At which share of Si replaced by Ge does the mean nearest-neighbour distance of FeSi (P2_13) come to 2.2988 Å, within 0.0060 Å? We settle this by calculations with r2SCAN in the unnamed code. Calculations are available only at the following settings: 0, 12.5, 50, 75 and 100 %.

Starting at 12.5 %, the result is 2.2660 Å. The value is below the target, but a single run does not show the direction, so we try 75 % next and obtain 2.3277 Å. Drawing a straight line through the two most recent results, the target lies at roughly 46 %. At the nearest setting, 50 %, the result is 2.3020 Å. With that, the target is met within the tolerance, and the search ends.